Finding the pressure that gives MoSiC2 (P3m1) the wanted volume per atom

This search concerns MoSiC2 (P3m1). We want the pressure at which its volume per atom is 11.289 Å³, within 0.040 Å³. All runs use PET-MAD-S 1.6 in UPET. Pick the setting from this list: 0, 4, 8, 12 and 16 GPa. Other values cannot be run.

We start at 0 GPa. The result is 11.472 Å³. The value so far is too high. Since pressure lowers the volume per atom, we move to 8 GPa. It gives 11.076 Å³. We draw a straight line through the last two results. It meets the target at about 3.7 GPa. We run at 4 GPa, the closest setting we have, and get 11.265 Å³. The result is within the tolerance. The search is done.